Searching over strain along [001] under uniaxial stress for a target density in Ir5Sn7 (I4mm)

Using MACE-MPA-0 in MACE, I searched for the strain along [001] under uniaxial stress that brings the density of Ir5Sn7 (I4mm) to 12.085 g/cm³, within 0.020 g/cm³. The settings are limited to -1.5, 0, +1.5 and +3 %, so any run has to use one of them.

I started at 0 %, which gave 12.214 g/cm³.

The current value is too high. Stretching a crystal usually lowers its density, so I chose +3 % as the next setting. It gave 12.055 g/cm³.

Since the target falls between the runs at 0 % and +3 %, I chose +1.5 %, between the two. It gave 12.136 g/cm³.

This search ended without a match. +1.5 % and +3 % are next to each other among the available settings, and their results enclose 12.085 g/cm³, yet both fall outside the tolerance. I record +3 % as the closest, with 12.055 g/cm³. Interpolating linearly between them puts the target at about +2.4 %.